## Which of the crystals that contain magnesium reaches a given Young's modulus

This section searches 10 crystals that contain magnesium for a Young's modulus of 72 GPa within 2 GPa. Each candidate is calculated in turn with PBEsol in the unnamed plane-wave code. Previous calculations already determine the formation energy for every candidate, which the table summarises.

```
candidate      structure  formation energy (eV/atom)
MgZn4Te5           I-4m2                      -0.476
La3MgO             Pm-3m                      -1.238
MgTiSe3              R-3                      -1.093
Mg2ZnCdO4             Pm                      -1.931
MgZnCd2S4           P3m1                      -0.864
Mg2Cd2Te3S            Cm                      -0.703
NaMgF3              Pnma                      -3.234
MgBe4CdTe6            P3                      -0.376
Li4MgHg2Ge           R3m                      -0.344
MgZnSi2Sb2As2         C2                      -0.067
```

Earlier results establish a rule that holds for crystals that contain magnesium: as the formation energy rises, the Young's modulus mostly falls. This rule steers the search.

We calculate MgBe4CdTe6 first and obtain 64 GPa. We continue with MgZnCd2S4, whose formation energy is lower at -0.864 eV/atom, because the last result is too low. This yields 53 GPa. The result for MgZnCd2S4 goes against the rule of thumb and away from the target, showing that the formation energy does not settle the question alone. To bring the result up, we take a crystal with a lower formation energy, namely Mg2ZnCdO4 at -1.931 eV/atom. Its result is 96 GPa. Drawing a straight line through the two latest results, we expect the target at a formation energy of about -1.335 eV/atom. We take La3MgO, at -1.238 eV/atom the closest left, and obtain 87 GPa. This is too high, so we turn to a crystal with a higher formation energy: MgTiSe3, with -1.093 eV/atom, which gives 71 GPa. With this value within the tolerance, the search has found its crystal after five runs.